Matching a set band gap within crystals that contain sulfur

Using RPBE in SIESTA 5.4.2, the band gap is calculated candidate by candidate until one of the 14 crystals that contain sulfur comes within 0.06 eV of 1.41 eV. These calculations start from structures that had already been relaxed with LDA. Below, each candidate is shown with its mean atomic mass, which is available in advance.

| candidate | structure | mean atomic mass (u) |
|---|---|---|
| Sn5Te2S3 | I4/mmm | 94.5 |
| NaAg2SbS4 | I-42m | 61.1 |
| SrCuSO | Pm | 49.8 |
| Ge5Te2S3 | I4/mmm | 71.5 |
| IrSbS | Pmn2_1 | 115.3 |
| Cd2SeS | P4/mmm | 84.0 |
| Na4Ag4TeSe2S | I4mm | 70.1 |
| NaNbAg2S4 | I-42m | 57.5 |
| Mg3ZnS4 | P4/mmm | 33.3 |
| Li2Bi2Se3S | Imm2 | 87.6 |
| NaAg2PS4 | I-42m | 49.7 |
| NaAg2BiS4 | I-42m | 72.0 |
| Zn5Te2S3 | I4/mmm | 67.8 |
| NaAg2AsS4 | I-42m | 55.2 |

Within crystals that contain sulfur, earlier results point to a smaller band gap for those with a higher mean atomic mass, in most cases. This serves as a guide in the search. First in line is SrCuSO, with a band gap of 0.00 eV. With the result too low, Mg3ZnS4 follows, having a lower mean atomic mass of 33.3 u. It gives 1.40 eV. Here the search is complete. This is the crystal that matches 1.41 eV.